The question here is which of 11 crystals of space group R3m reaches a maximum zone-centre phonon frequency without LO shift of 537.38 cm⁻¹, within 20.00 cm⁻¹. Candidates are calculated one after the other with PET-OMAD-S, using UPET. The following table collects the mean nearest-neighbour distance of the candidates, as found in earlier calculations.

| candidate | mean nearest-neighbour distance (Å) |
|---|---|
| Zn2TeSe | 2.489 |
| Nb3CN | 2.167 |
| Ga4BAs5 | 2.330 |
| HfTaC2 | 2.075 |
| Bi3Sb | 3.042 |
| SiGe2Pb | 2.481 |
| AlInBiAs | 2.578 |
| Ga5In2As7 | 2.475 |
| ZnCdO2 | 2.014 |
| YAlAsP | 2.477 |
| RbLaAsCl | 3.067 |

Among crystals of space group R3m, earlier results suggest that the maximum zone-centre phonon frequency without LO shift mostly falls as the mean nearest-neighbour distance rises. The search uses this to choose the next candidate.

The search starts with RbLaAsCl, whose maximum zone-centre phonon frequency without LO shift turns out to be 173.54 cm⁻¹. Too low, so the next choice is Ga5In2As7, whose mean nearest-neighbour distance is smaller (2.475 Å). The result is 261.66 cm⁻¹. The last result is too low, so a crystal with a smaller mean nearest-neighbour distance is next: ZnCdO2, whose mean nearest-neighbour distance is 2.014 Å. It gives 537.78 cm⁻¹. This crystal meets the target of 537.38 cm⁻¹, which ends the search.